The task is to find the strain along [100] under uniaxial stress at which GaAlAs2 (Cm) has a uniaxial stress of 1.36 GPa, within 0.10 GPa, using GFN1-xTB in tblite. The choice is limited to -1.5, -0.75, +0.75 and +1.5 %, since runs are possible only there.

The search starts at +0.75 %, which gives 0.68 GPa.
The value so far is too low. Since more stretching needs more tensile stress, the next setting is +1.5 %, which gives 1.37 GPa.
This is within the tolerance, so the search ends after two runs.
By interpolation, the value 1.36 GPa itself lies at about +1.489 %.